Question: at what biaxial strain in the (0001) plane is the volume per atom of SiC (P6_3mc) equal to 10.503 Å³, within 0.060 Å³? Method: PBEsol calculations with GPAW 26.7.0. The choice is limited to 0, +1.5, +3 and +4.5 %, the only settings at which runs can be made.

The first run, at 0 %, gives 10.390 Å³.

The current value is too low. Since stretching a crystal usually gives it more volume, we choose +1.5 %, and the result is 10.669 Å³.

Here the search ends without a match. The results for 0 % and +1.5 % bracket 10.503 Å³, but neither is close enough. The best available is 0 %, giving 10.390 Å³. Straight-line interpolation puts the target at about +0.6 %.